### Which of the crystals of three elements has the volume per atom we need

Here is the search for a volume per atom of 14.65 Å³, within 0.50 Å³, among 13 crystals of three elements. The volume per atom was calculated for one candidate at a time, with PBEsol in VASP 6.6.1.

The mean atomic mass of every candidate is already known and is listed below.

```
candidate  structure  mean atomic mass (u)
HfTa3Si2        Fmm2                129.58
Zn3SnO4         P3m1                 47.36
LaYO3          P-3m1                 55.16
Al3As3N8          Pm                 29.84
TaNbW2          Pmmm                160.38
Ni3Si5Bi        P3m1                 58.39
Er3AlN         Pm-3m                108.55
TiV3O8            Cm                 27.39
LaMg2Ag      Heusler                 73.85
Y2Al3N5       I4/mmm                 32.88
V3Al3P8           R3                 34.40
InNiSb2        P-4m2                104.26
Nb4Co7Ge6      Im-3m                 71.76
```

Earlier results for crystals of three elements show that those with a higher mean atomic mass mostly have a larger volume per atom, and I used that to guide the choice. For Zn3SnO4, the first candidate, the volume per atom came out as 13.23 Å³. Being below the target, this pointed towards a higher mean atomic mass, so I took Ni3Si5Bi next, with a mean atomic mass of 58.39 u, and got 15.07 Å³. This crystal fits the target, so no further candidates needed checking.